Task: find the pressure at which the maximum zone-centre phonon frequency without LO shift of Cu3AsSe3S (R3m) reaches 309.63 cm⁻¹, within 1.00 cm⁻¹. Calculations with PBEsol in the unnamed plane-wave code answer this. Runs are possible only at 0, 1, 2 and 4 GPa.

A first calculation at 4 GPa yields 336.62 cm⁻¹. The first run already used a setting at the end of the range, and its value came out too high. That leaves only the settings on one side of it, so the next run uses 2 GPa. It gives 323.51 cm⁻¹.

The last two runs, joined by a straight line, meet the target at roughly -0.1 GPa. The next run is at 0 GPa: 309.92 cm⁻¹. This is close enough to 309.63 cm⁻¹. The search is complete.